### Finding the share of Hf replaced by Zr at which HfO2 (P4_2/nmc) reaches a set band gap

The task is to find the share of Hf replaced by Zr at which HfO2 (P4_2/nmc) has a band gap of 4.5 eV, within 0.1 eV. The runs use PBE in the unnamed plane-wave code. Runs can be done only at 0, 25, 50, 75 and 100 %.

Starting at 100 %, the result is 4.0 eV. Result of the first run: too low, at an extreme setting. That leaves the settings on one side only. Next: 75 %, which gives 4.2 eV. Since the last step helped but fell short, 50 % comes next. It gives 4.3 eV. Further in the same direction, at 25 %, the result is 4.5 eV. That result is close enough to the target of 4.5 eV, and the search stops after four runs.